Using PBE in Quantum ESPRESSO, we determined the thickness of a film with (100) faces required for the density of states near the Fermi level of NiPd (C2/m) to equal 1.672 states/eV per atom within 0.006 states/eV per atom. Runs are available at 4.3, 8.7, 13 and 17.4 Å and at no other settings.

We began at 4.3 Å, which yielded 1.758 states/eV per atom. An extreme setting was used for the first run, and its value exceeded the target. The remaining candidates therefore all lay to one side of it. Moving to 13 Å gave 1.652 states/eV per atom. Since the target falls between the values obtained at 4.3 Å and 13 Å, we chose 8.7 Å, which lies between them, and obtained 1.668 states/eV per atom. With this value inside the tolerance, the search was concluded.